I used EAM in LAMMPS to find which of 11 crystals that contain copper reaches a Young's modulus of 184 GPa. The tolerance was 4 GPa, and each run covered one candidate. Earlier calculations give the mean nearest-neighbour distance of each candidate. Here they are:

```
candidate     structure  mean nearest-neighbour distance (Å)
Ti4CoNiCu2       P2_1/m                               2.5797
Al4Cu              R-3m                               2.7503
NiCu6              C2/m                               2.5377
CoNi2Cu3           Pmmm                               2.4949
CoNiCu2           I-4m2                               2.5219
CoCuAg2            C2/m                               2.7169
Ni5Cu                Cm                               2.4829
TiCuW            P4/nmm                               2.6681
CoCu5Ag2           P3m1                               2.5806
Al2Ni2Cu3Ag3         Pm                               2.6251
CoNiCu               Cm                               2.4890
```

Among crystals that contain copper, a larger mean nearest-neighbour distance mostly goes with a lower Young's modulus. That is what earlier results show. It guided my choice here.

The search began with CoNiCu2. That gives 177 GPa. That is too low. So the next candidate has a smaller mean nearest-neighbour distance: CoNi2Cu3, at 2.4949 Å. It gives 171 GPa. With CoNi2Cu3, the rule of thumb failed. Other factors besides mean nearest-neighbour distance matter here. A smaller mean nearest-neighbour distance should bring the value up. So we try Ni5Cu, at 2.4829 Å. The result is 187 GPa. That matches the target of 184 GPa. The search ends with this crystal, after three runs.